The aim was a minimum direct gap of 3.96 eV for LaLuO3 (R-3c), within 0.01 eV, by adjusting the pressure. All runs were revPBE+D3(BJ) calculations in CP2K. The structures had already been relaxed with PBEsol before any of these calculations. I should mention that I'm limited to 0, 4, 8, 12 and 16 GPa, and runs at any other setting aren't possible.

The first run, at 0 GPa, gave 4.02 eV.

The first run used a setting at one end of the range, and its result was too high. That leaves only the settings on one side, so I tried 8 GPa next, which gave 3.96 eV. This meets the target of 3.96 eV. The answer is therefore 8 GPa, with 3.96 eV, found in two runs.